# Screening crystals that contain cadmium by band gap

The task is to find which of 11 crystals that contain cadmium has a band gap of 0.922 eV, within 0.060 eV. The band gap is calculated for one candidate at a time, with TPSS in VASP. The crystal structures were relaxed beforehand with r2SCAN. The mean atomic mass of every candidate is already known. It is listed below.

| candidate | mean atomic mass (u) |
|---|---|
| Cd3Sb2 (Pn-3m) | 116.15 |
| Cd2PbO4 (Pbam) | 70.86 |
| ZnCd3Pb2Se6 (P4/mmm) | 107.57 |
| AlGa3Cd2Se8 (C2) | 78.05 |
| ZnCd5Se3S3 (P3m1) | 80.04 |
| MgCd2HgTe4 (Cm) | 120.01 |
| Zn2Cd3Se5 (R3m) | 86.28 |
| Cs2CdPbCl6 (P4/mmm) | 79.81 |
| Cd2SeS (I2_12_12_1) | 83.96 |
| AlGaCdTe2S2 (C2) | 75.49 |
| CdRh2O4 (spinel) | 54.60 |

Earlier results cover crystals that contain cadmium. In them, a smaller band gap usually accompanies a higher mean atomic mass. That trend guides which candidate comes next.

Cd3Sb2 is calculated first. Its band gap is 0.000 eV. Too low. The next pick is Cd2SeS, whose mean atomic mass is lower, at 83.96 u. The result is 0.982 eV. The match is found. The search ends here, after two runs.